The task is to find, among 11 crystals of space group P-4m2, one whose estimated Vickers hardness equals 28.7 GPa within 1.0 GPa. Each candidate is calculated in turn with tblite at the GFN1-xTB level. The mean nearest-neighbour distance of each candidate is known from earlier calculations and is listed in the following table.

```
candidate  mean nearest-neighbour distance (Å)
Al4AsP3                                   2.40
AlB3P4                                    2.07
Ga3InAs4                                  2.49
B2AsP                                     2.00
AlGaIn2P4                                 2.45
AlInP2                                    2.44
GeC3                                      1.72
SiC3                                      1.70
GaAlAs2                                   2.44
B2PN                                      1.75
Al4As3P                                   2.40
```

Among crystals of space group P-4m2, those with a larger mean nearest-neighbour distance have mostly been found to have a lower estimated Vickers hardness. The choice is guided accordingly.

1. The search is begun with GeC3, for which 30.4 GPa is obtained.
2. Since the result is too high, a larger mean nearest-neighbour distance is required. The candidate B2AsP (2.00 Å) gives 19.8 GPa.
3. A straight line through the last two results puts the target at a mean nearest-neighbour distance of about 1.76 Å. Of the candidates left, B2PN comes nearest, at 1.75 Å. It gives 28.8 GPa.

The target, 28.7 GPa, is met by this crystal, which is therefore the one sought.